At which pressure does the lattice parameter a of AgInTe2 (I-42d) reach 6.456 Å, within 0.009 Å? Calculations with MACE-MPA-0 in MACE 0.3.16 answer this. Only the settings 0, 1, 2, 3 and 4 GPa are available for calculation.

Starting at 2 GPa, we get 6.496 Å. The value so far is too high. Since pressure usually shortens the lattice parameters, the next run moves to 3 GPa, which gives 6.454 Å. This result lies close enough to the target of 6.456 Å, and the search ends after two runs. Interpolating between the runs, exactly 6.456 Å would fall at about 2.95 GPa.